The 12 candidates are crystals that contain strontium, and the aim is a volume per atom of 23.258 Å³ within 0.900 Å³. Calculations use PBEsol in VASP, one candidate per run. For guidance, the already known mean atomic mass of every candidate is tabulated below.

```
candidate    structure  mean atomic mass (u)
SrZrPd2Sb2         R3m                 105.9
SrRu2P2         I4/mmm                  70.3
SrLi         CsCl type                  47.3
Sr2InPO6        P4/mmm                  41.7
Sr2In3As3         P4mm                  93.1
CsSrCl3             Cm                  65.4
SrCuP         P6_3/mmc                  60.7
Sr4Al3InSn4       P3m1                  85.1
Sr2WMoO8           I-4                  48.6
Sr2TiI2N2       I4/mmm                  72.1
BaSrFeH6         F-43m                  31.9
SrReO3          P6_3mc                  64.4
```

Earlier results for crystals that contain strontium show that those with a higher mean atomic mass mostly have a larger volume per atom. This was used to guide the choice.

The search starts with Sr2In3As3, for which a volume per atom of 25.551 Å³ is obtained. Too high. Next comes Sr4Al3InSn4, whose mean atomic mass is lower (85.1 u). Result: 28.360 Å³. For Sr4Al3InSn4, the result went the wrong way, contrary to expectation from the mean atomic mass. Other factors evidently play a part. The search is continued. To bring the result down, Sr2TiI2N2 is calculated next, with a lower mean atomic mass of 72.1 u. It gives 22.820 Å³. This crystal meets the target. The search was completed in three runs.